At which pressure does TaGaNi3Cu3 (Pmmm) reach a lattice parameter c of 6.6021 Å, within 0.0060 Å? This is determined by calculations with AM05 in VASP 6.6.1. No runs are provided outside the set 0, 4, 8 and 12 GPa.

Starting value: 6.7259 Å at 0 GPa. The current value is too high. Since pressure usually shortens the lattice parameters, the next setting is 8 GPa, which gives 6.6444 Å. A linear estimate based on the last two runs gives 12.2 GPa. The closest available setting is 12 GPa. It yields 6.6011 Å. This value meets the target within the tolerance, and the search is finished after three runs.